I searched for the strain along [110] under uniaxial stress at which the calculated transverse strain of BaNiS2 (P4/nmm) equals 0.22 % within 0.04 %. All runs used PET-MAD-S 1.6 in UPET. Only a fixed set of settings could be run, namely -2, -1, +1 and +2 %.

I began at +2 %, which gave -0.37 %. It is known that a crystal that is stretched in one direction usually shrinks across it. Because the current value was too low, this pointed to +1 % as the next setting, and the run there gave -0.19 %. From a straight line through the previous two runs, I estimated about -1.3 %. The nearest setting available was -1 %, where the value came out as 0.20 %. This falls within the tolerance, and the search was complete.